Target: density of CeZrNi4 (F-43m) equal to 9.375 g/cm³, within 0.010 g/cm³. The biaxial strain in the (001) plane needed is found from PBEsol calculations in VASP 6.6.1. Calculations can be carried out at -3, -2, -1 and 0 % and at no other settings.

A first run at 0 % gives 9.130 g/cm³. Result so far: too low. It is known that stretching a crystal usually lowers its density. Accordingly, -2 % was run next and gave 9.295 g/cm³. The last two runs, joined by a straight line, put the target near -3.0 %. At -3 %, the nearest available setting, 9.380 g/cm³ is obtained. The result lies within the tolerance of the target, so the search was ended after three runs.